Matching a target Fermi velocity among crystals that contain titanium

The target was a Fermi velocity of 2.36 ×10⁵ m/s, within 0.05 ×10⁵ m/s, among 10 crystals that contain titanium. Each candidate was calculated separately with PW91 in SIESTA 5.4.2. Structural relaxation had been carried out earlier with a different method, PBEsol. The mean atomic mass was already known for every candidate, as listed below.

| candidate | structure | mean atomic mass (u) |
|---|---|---|
| TiCoIr2 | P4mm | 123 |
| ZrTiC | R3m | 50 |
| Ti2CN | R-3m | 30 |
| TiWN2 | P-6m2 | 65 |
| TiAlCoCu | P4mm | 49 |
| TiCrSb2 | P-3m1 | 86 |
| TiVSi | half-Heusler | 42 |
| TiCoCu2 | P4mm | 58 |
| TiNi | P2_1/m | 53 |
| TiCo2Cu | P3m1 | 57 |

For crystals that contain titanium, earlier results showed that the Fermi velocity was mostly lower where the mean atomic mass was higher. The search made use of this. The first candidate was TiVSi, with a Fermi velocity of 3.50 ×10⁵ m/s. The result exceeded the target, and TiCoCu2, whose mean atomic mass was 58 u, was chosen for its higher mean atomic mass. It gave 2.81 ×10⁵ m/s. The linear estimate from the last two results pointed to a mean atomic mass of about 68 u, and TiWN2, whose mean atomic mass was 65 u, came closest of the remaining crystals. It gave 2.45 ×10⁵ m/s. This was too high, so a crystal with a higher mean atomic mass came next: TiCrSb2, with 86 u. It gave 2.38 ×10⁵ m/s. This was the crystal that had been looked for, and the search ended.